The question here is which biaxial strain in the (100) plane gives Si3Ge (Fmm2) a strain normal to the plane of 0.96 %, within 0.10 %. We calculate the strain normal to the plane with Tersoff, using LAMMPS. For this question, the available settings are -2, -1, +1 and +2 %, and we cannot compute any values in between.

The first run, at +1 %, gives -0.49 %. The current value is too low, and a crystal that is stretched in a plane usually gets thinner across it. The next setting is therefore -2 %. It returns 1.01 %. The result falls within the tolerance, so no further run is needed.